Calculations with PBE in SIESTA determine the thickness of a film with (10-10) faces at which the density of states near the Fermi level of ZrRuAs (P-62m) comes to 0.652 states/eV per atom, within 0.005 states/eV per atom. Geometries come from a prior relaxation with PBEsol. Settings other than 5.7, 11.4, 17 and 22.7 Å are not available.

At 22.7 Å, the first result is 0.634 states/eV per atom. Since the first run, at an extreme setting, came out too low, only the settings on one side remain. Setting 11.4 Å follows and gives 0.667 states/eV per atom. With the target between the results at 11.4 Å and 22.7 Å, the next run at 17 Å gives 0.650 states/eV per atom. This meets the target within the tolerance, and no further runs are needed.